Calculations with PBEsol in VASP are used to determine the biaxial strain in the (001) plane at which MgGa2GeN4 (Pmm2) has a volume per atom of 11.531 Å³, to within 0.020 Å³. It should be kept in mind that the calculations were restricted to -2, -1, 0, +1 and +2 %.

A first calculation at 0 % gives a value of 11.633 Å³.

The current value is too high, and the physics offers a clear guide here: stretching a crystal usually gives it more volume. Following this, the search turns to -2 %, where the value is 11.425 Å³.

The last two runs, joined by a straight line, point to roughly -1.0 %. At -1 %, the closest setting available, the value is 11.532 Å³.

This meets the target: at -1 %, the value is 11.532 Å³, close enough to 11.531 Å³. The search took three runs.